The question here is at which strain along [001] under uniaxial stress the minimum direct gap of WSe3 (P4/mbm) reaches 1.49 eV, within 0.01 eV. We answer it with HSE06@PBE calculations in GPAW. The atomic positions and cell shapes were relaxed in advance, using r2SCAN+D3(BJ). The available settings are limited to -3, -2, -1 and 0 %.

Our first try is at -2 %, which gives 1.38 eV. That is too low, and a single run doesn't tell us which way to go, so a second run is made at -3 %. It gives 1.31 eV.

A linear estimate from the last two runs points to about -0.4 %. The nearest setting we can use is 0 %, and it gives 1.49 eV. This run hits the target. At 0 % the value is 1.49 eV, and we needed three runs to get there.